Biaxial strain in the (10-10) plane that gives Al3Ga5As4P4 (R3m) the wanted volume per atom

For Al3Ga5As4P4 (R3m), the volume per atom depends on the biaxial strain in the (10-10) plane. This search finds the biaxial strain in the (10-10) plane that gives a volume per atom of 21.199 Å³, within 0.040 Å³. The calculations are done with PBEsol in VASP. Calculations are restricted to the settings -1, 0, +1 and +2 %.

The starting setting is 0 %. The calculated value there is 21.480 Å³.
The value so far is too high. Since stretching a crystal usually gives it more volume, the next setting is taken from the side this points to. That setting is −1 %. It gives 21.188 Å³.
The result matches the target of 21.199 Å³ within the tolerance. No further runs are needed.